Aim: among 11 crystals of space group P-42m, find one with an effective hole mass of 1.1 mₑ (tolerance 0.1 mₑ). Each candidate is calculated in turn with r2SCAN, using VASP.

Table of band gaps for the candidates, taken from earlier calculations:

```
candidate   band gap (eV)
Na2HgI4             2.314
HfSn3O8             2.462
Si5GeSn2            0.425
CaZn6CdS8           2.461
Al4Bi2SbAs          0.763
Al4SbAsP2           0.890
CaCdHg6S8           0.537
AlGaIn2As4          0.737
Ga4SbAs2P           0.511
AlIn7P8             1.347
CaZnCd2O4           1.209
```

In earlier results for crystals of space group P-42m, a larger effective hole mass was mostly found together with a larger band gap. This steers the choice.

1. Began with Si5GeSn2 and got 0.2 mₑ.
2. The value is too low, so the next pick has a larger band gap. AlIn7P8, with 1.347 eV, gives 0.2 mₑ.
3. Since the last result is too low, tried Na2HgI4 (a larger band gap, 2.314 eV) and got 1.1 mₑ.

Na2HgI4 meets the target with 1.1 mₑ, after three runs.